The aim here is to find the share of P replaced by As that gives InP (zinc blende) a density of 4.899 g/cm³ within 0.040 g/cm³. All calculations were done with PBE+D3(BJ) in CP2K 2026.2. Only 0, 25, 50, 75 and 100 % can be used as settings.

The first run, at 50 %, gives 5.115 g/cm³. This is above the target, and a single run does not show which way to go, so I made a second run at 100 %. It gives 5.472 g/cm³. A straight line through the last two runs reaches the target at about 20 %. The nearest available setting is 25 %, which gives 4.915 g/cm³. That is close enough to the target of 4.899 g/cm³, and no further runs were needed.